# Young's modulus across crystals of space group R3m and choice of a crystal with the wanted value

Which of 13 crystals of space group R3m has a Young's modulus of 263.6 GPa, within 5.0 GPa? To answer this, the Young's modulus was calculated for one candidate at a time with MACE-MPA-0 in MACE. Earlier calculations provide the volume per atom of each candidate, as given in the table below.

| candidate | volume per atom (Å³) |
|---|---|
| Al2Ga2InSb5 | 31.023 |
| GeS | 21.007 |
| InB4Sb5 | 21.170 |
| Fe2NiPt | 13.027 |
| YCuSeO | 18.265 |
| NbSi4C5 | 11.375 |
| Be3HgTe2S2 | 21.719 |
| Co3Ni4Pd8Pt | 13.704 |
| Ti7VC4 | 13.049 |
| Sn4Se3S5 | 25.415 |
| TaVSiC | 13.011 |
| CsRbCl2O6 | 21.034 |
| SnPbSeS | 27.608 |

For crystals of space group R3m, earlier results indicate that the Young's modulus is mostly lower where the volume per atom is larger. This relation was used to choose candidates.

Calculation starts with Be3HgTe2S2, which gives 66.7 GPa. Since the value is below the target, the next choice is NbSi4C5, whose volume per atom is smaller at 11.375 Å³. The result is 263.2 GPa. This crystal is therefore the one sought, and the search ends here.